Strain along [100] under uniaxial stress as a control parameter for the volume per atom of ZnGeN2 (Pna2_1)

The aim was to identify the strain along [100] under uniaxial stress at which ZnGeN2 (Pna2_1) has a volume per atom of 11.53 Å³, within 0.01 Å³. To this end, SevenNet-l3i5+D3(BJ) calculations were carried out with SevenNet 0.13.0. Only the settings 0, +0.75, +1.5 and +2.25 % could be sampled in the calculations.

The search was started at 0 %, where 11.49 Å³ was found. The value obtained so far was too low. Since stretching a crystal usually gives it more volume, the search moved to +1.5 %, which gave 11.57 Å³. The target is reached at about +0.75 % according to a straight line through the last two results. At +0.75 %, the closest available setting, 11.53 Å³ was found. This result agrees with the target within the tolerance, so that no further runs were required.